**Step by step: setting the minimum direct gap of GeO2 (rutile) with the biaxial strain in the (001) plane**

We look for the biaxial strain in the (001) plane at which GeO2 (rutile) has a minimum direct gap of 1.115 eV. A result within 0.004 eV of this counts as a match. All runs use PBE in VASP. To answer this, we work with a short list of settings: 0, +0.5, +1 and +1.5 %. No other settings can be used for the runs.

As a starting point we choose +1 %, and the calculation gives 1.138 eV.
The value is above the target. With only one result, we do not yet know which direction lowers it, so we try 0 % next and get 1.201 eV.
A linear estimate from the last two runs puts the target at about +1.37 %. The nearest setting we can use is +1.5 %, which gives 1.113 eV.
Because this is within the tolerance, the search is finished after three runs.

For reference, here are all the runs from this example, listed in the order they were made.

\begin{tabular}{lr}
\hline
strain (\%) & minimum direct gap (eV) \\
\hline
1 & 1.138 \\
0 & 1.201 \\
1.5 & 1.113 \\
\hline
\end{tabular}